The search covers 9 crystals that contain ruthenium. Goal: a volume per atom of 28.2 Å³, within 0.4 Å³. Each candidate is run separately with PBE+U in VASP. Each candidate comes with a known mean atomic mass, as follows:

```json
[
  {"candidate": "Gd2Al9RhRu2 (Cmcm)", "mean atomic mass (u)": 61.6},
  {"candidate": "EuRuGe2 (Pnma)", "mean atomic mass (u)": 99.6},
  {"candidate": "Ca3CrRuO6 (C2/c)", "mean atomic mass (u)": 33.6},
  {"candidate": "MgMnRu3O8 (P6_3mc)", "mean atomic mass (u)": 39.3},
  {"candidate": "NaMn3Ru4O12 (Im-3)", "mean atomic mass (u)": 39.2},
  {"candidate": "GdRu12C6 (R-3m)", "mean atomic mass (u)": 75.9},
  {"candidate": "Gd10Al3Ru (P6_3/mmc)", "mean atomic mass (u)": 125.3},
  {"candidate": "Gd4Ru7Ge6 (Im-3m)", "mean atomic mass (u)": 104.3},
  {"candidate": "Eu2Ru3Si3Ge2 (Ibam)", "mean atomic mass (u)": 83.7}
]
```

The choice rests on earlier results for crystals that contain ruthenium. There, the volume per atom is mostly larger where the mean atomic mass is higher.

1. Starting with Eu2Ru3Si3Ge2 gives 17.8 Å³.
2. Below target, so Gd10Al3Ru is chosen for its higher mean atomic mass of 125.3 u. It yields 28.2 Å³.

The search ends here, after two runs. This crystal is the one sought.